Adjustment of pressure to reach the required volume per atom of NbWO5 (I4mm)

The objective was a volume per atom of 19.01 Å³ (tolerance 0.05 Å³) for NbWO5 (I4mm), adjusted through the pressure. Runs were done in UPET with PET-OMat-S. No runs could be made outside the settings 0, 1.5, 3, 4.5 and 6 GPa.

The search started at 0 GPa, which gave 19.28 Å³. It was known that pressure lowers the volume per atom. As the current value was too high, the search moved to 1.5 GPa, which gave 19.02 Å³. That value lay within the tolerance, and the search was closed.